# Finding the pressure for a set lattice parameter a in V3Ga (Pm-3n)

Runs with PBEsol in the unnamed code determine the pressure at which V3Ga (Pm-3n) has a lattice parameter a of 4.6737 Å, within 0.0060 Å. Only the settings 0, 4, 8 and 16 GPa are available for this search.

A first run at 0 GPa returns 4.7225 Å. So far the result is too high, and pressure usually shortens the lattice parameters. The next run therefore uses 8 GPa and yields 4.6604 Å. The target lies between the results at 0 GPa and 8 GPa, so the next run uses 4 GPa, which lies between them. It gives 4.6901 Å. Between the neighbouring settings 4 GPa and 8 GPa the result passes 4.6737 Å, yet neither setting reaches the tolerance. The search reports 8 GPa as the closest, with 4.6604 Å, and estimates from a straight line that the target lies at about 6.2 GPa.